At which pressure does MoSeS (R3m) reach a volume per atom of 17.07 Å³, within 0.05 Å³? We answer that by running LDA calculations in CP2K. We can only run it at 0, 1, 2, 3 and 4 GPa, so those are the settings to pick from.

First try: 0 GPa, which gives 18.10 Å³. The value so far is too high, and we know that pressure lowers the volume per atom. That points us to 2 GPa, which gives 17.49 Å³.

From a straight line through the last two runs, the target should be around 3.4 GPa. We run at 3 GPa, the nearest available setting, and get 17.25 Å³. The linear estimate from the last two runs puts the target at about 3.8 GPa. At 4 GPa, the nearest option, we get 17.04 Å³. This result meets the target within the tolerance, and with four runs made, we're finished.